Target density of Mg3ZnO4 (C2/m): scan over biaxial strain in the (001) plane

Calculations with PBE in VASP 6.6.1 were run for Mg3ZnO4 (C2/m) to find the biaxial strain in the (001) plane giving a density of 4.242 g/cm³, within 0.006 g/cm³. Calculations were possible only at 0, +0.5, +1 and +1.5 %, so the search was restricted to these settings.

Starting at 0 %, the calculation returned 4.314 g/cm³. The value at that point was too high. Since stretching a crystal usually lowers its density, the next run used +0.5 %, which gave 4.286 g/cm³. A straight line through the last two runs reached the target at about +1.29 %. The nearest available setting was +1.5 %, which gave 4.229 g/cm³. With the target lying between the runs at +0.5 % and +1.5 %, the next setting was +1 %. The result was 4.257 g/cm³. The search ended without a match. Between +1 % and +1.5 %, which are neighbours among the available settings, the result crossed 4.242 g/cm³, yet neither value was close enough. Of the two, +1.5 % was closer with 4.229 g/cm³. Interpolating linearly gave an estimate of about +1.27 %.